## Picking a crystal with a set surface energy from films that contain zinc

To find a crystal among 14 films that contain zinc with a surface energy of 1.09 J/m² (within 0.03 J/m²), I calculated candidates one at a time using PBEsol in the unnamed plane-wave code.

Earlier calculations give the mean nearest-neighbour distance of every candidate, listed below.

```
candidate,crystal structure,film,mean nearest-neighbour distance (Å)
K2ZnCdBi2(11-20),P-6m2,7.2 Å,2.952
Zn2SeS(010),Cm,7.8 Å,2.303
ZnHgSeS(11-20),P3m1,6.1 Å,2.382
TaZn2N3(100),Cmc2_1,14.6 Å,1.938
Mg4ZnO5(010),Immm,4.2 Å,2.104
Zn2Al7(10-10),P-31m,12.7 Å,2.743
ZnHgS2(10-10),P6_3mc,6.8 Å,2.312
TiZnTe4(100),P2/m,17.7 Å,2.713
Zn5TeSe2S2(100),Imm2,6.0 Å,2.360
MgZn4Te5(11-20),R3m,6.5 Å,2.603
ZnCdO2(11-20),P3m1,6.7 Å,1.960
Zn5Se2S3(100),C2,8.6 Å,2.261
ZnBe2CdTe3Se(010),Cm,4.1 Å,2.334
MgZn3O4(11-20),R3m,8.1 Å,1.914
```

The choice is guided by a trend seen in earlier results for films that contain zinc: a larger mean nearest-neighbour distance mostly goes with a lower surface energy.

1. The first candidate is MgZn4Te5(11-20), and its surface energy comes out as 0.35 J/m².
2. That is too low, so a crystal with a smaller mean nearest-neighbour distance comes next: ZnCdO2(11-20), whose mean nearest-neighbour distance is 1.960 Å. It gives 0.76 J/m².
3. Since the result is below the target, I picked MgZn3O4(11-20), with a smaller mean nearest-neighbour distance of 1.914 Å, and got 1.13 J/m².
4. Since the result is above the target, I picked TaZn2N3(100), with a larger mean nearest-neighbour distance of 1.938 Å, and got 1.06 J/m².

It falls within the tolerance, so the crystal has been found.